### Choice of a crystal among crystals of space group P2_1/c by volume per atom

A volume per atom of 11.347 Å³, within 0.200 Å³, is the target for a search among 12 crystals of space group P2_1/c. The calculations use r2SCAN in VASP, one candidate after another. The mean atomic mass of the candidates, known in advance, is listed below.

<table>
<tr><th>candidate</th><th>mean atomic mass (u)</th></tr>
<tr><td>Ni2SiGe</td><td>54.53</td></tr>
<tr><td>NiPtAs4</td><td>92.24</td></tr>
<tr><td>Pt2SiGe</td><td>122.72</td></tr>
<tr><td>Pb2O3</td><td>92.48</td></tr>
<tr><td>Y2Si2O7</td><td>31.45</td></tr>
<tr><td>IrP2</td><td>84.72</td></tr>
<tr><td>LuScAl2O6</td><td>36.99</td></tr>
<tr><td>Co2SiGe</td><td>54.65</td></tr>
<tr><td>RhBi2</td><td>173.62</td></tr>
<tr><td>YNbO4</td><td>40.97</td></tr>
<tr><td>Pd2SiGe</td><td>78.39</td></tr>
<tr><td>SrVN2</td><td>41.64</td></tr>
</table>

Earlier results for crystals of space group P2_1/c show that those with a higher mean atomic mass mostly have a larger volume per atom. This guides the choice among the candidates.

First comes Pb2O3. Its volume per atom is 15.655 Å³.

Since the value lies above the target, SrVN2 is chosen next for its lower mean atomic mass of 41.64 u. It yields 15.008 Å³.

The result is too high. A crystal with a lower mean atomic mass follows, LuScAl2O6 at 36.99 u, and gives 11.114 Å³.

To raise the result, a crystal with a higher mean atomic mass is taken: YNbO4 (40.97 u). Its result is 13.115 Å³.

The search ends without a match. From the results so far and the rule that guided the search, the wanted crystal should have a mean atomic mass between 36.99 u and 40.97 u, yet no untried candidate falls in that range. The closest result was 11.114 Å³, for LuScAl2O6.